# Finding a crystal with a given density among crystals of space group P4/mmm

This search asks which of 9 crystals of space group P4/mmm reaches a density of 6.12 g/cm³, within 0.30 g/cm³. We use revTPSS in VASP and calculate one candidate at a time. The mean atomic mass is already known for every candidate and is listed in the table below.

```
candidate  mean atomic mass (u)
TaWN2                     98.20
Hg4TeSe2S                140.00
TaCrN2                    65.24
Ba2ZrTiO6                 50.97
Ti2Fe4SnC                 56.23
Mg2SO                     24.17
MgIn                      69.56
Yb2SO                     98.54
TiAl                      37.42
```

To choose among the candidates, we relied on a trend seen in earlier results for crystals of space group P4/mmm: a higher mean atomic mass mostly goes with a higher density.

Our first choice is Mg2SO, with a calculated density of 2.87 g/cm³. We need to bring the value up, so the next crystal should have a higher mean atomic mass. We pick Ba2ZrTiO6 (50.97 u) and get 6.08 g/cm³. This crystal fulfils the target of 6.12 g/cm³. It is the one we were looking for, found after two runs.